## Dependence of the mean nearest-neighbour distance of Ba3ZrSn2O9 (P4/mmm) on strain along [001] under uniaxial stress, with a search for a set value

The aim is to find the strain along [001] under uniaxial stress that brings the mean nearest-neighbour distance of Ba3ZrSn2O9 (P4/mmm) to 2.2374 Å within 0.0005 Å, using PBEsol calculations performed in VASP 6.6.1. The available runs are restricted to the settings -0.5, 0, +0.5 and +1 %.

Starting at 0 %, the calculation returns 2.2407 Å.

It is known that stretching a crystal usually moves its atoms apart. With the present value too high, the appropriate next setting is -0.5 %, and it gives 2.2371 Å.

This lies within the tolerance, and the search is complete after two runs.

The setting for exactly 2.2374 Å, interpolated between the runs, is about -0.458 %.